A mean nearest-neighbour distance of 2.1000 Å, within 0.0010 Å, was sought for GdY3Cu2O8 (Amm2) by varying the strain along [010] under uniaxial stress. All runs were performed with PBEsol in the unnamed plane-wave code. Calculations can be performed only at the following settings: -2, -1, 0, +1 and +2 %.

A first run was made at 0 % and gave 2.0946 Å. Because stretching a crystal usually moves its atoms apart, a value that is too low indicates on which side the next setting should lie. Accordingly, +1 % was tried, with a result of 2.0999 Å. The target of 2.1000 Å was thus met within the tolerance, and no further runs were made.